A target minimum direct gap among crystals with the fluorite structure

Among 9 crystals with the fluorite structure, the task is to find a crystal whose minimum direct gap is 5.41 eV to within 0.10 eV. The minimum direct gap is calculated with HSE06, in VASP, candidate by candidate. Each structure had first been relaxed with PBE.

Listed below is the mean atomic mass of each candidate, known beforehand.

| candidate | mean atomic mass (u) |
|---|---|
| MgF2 | 20.77 |
| HfO2 | 70.16 |
| PbF2 | 81.73 |
| ZnF2 | 34.46 |
| CeO2 | 57.37 |
| BaF2 | 58.44 |
| SrF2 | 41.87 |
| ZrO2 | 41.07 |
| CaF2 | 26.02 |

Among crystals with the fluorite structure, a higher mean atomic mass has mostly gone with a smaller minimum direct gap in earlier results. The choice follows this. The search starts with CaF2, which gives 9.45 eV. Too high, so the search moves to a higher mean atomic mass and takes HfO2, with 70.16 u. The result is 5.42 eV. That matches the target of 5.41 eV within the tolerance, so this is the crystal looked for, found after two runs.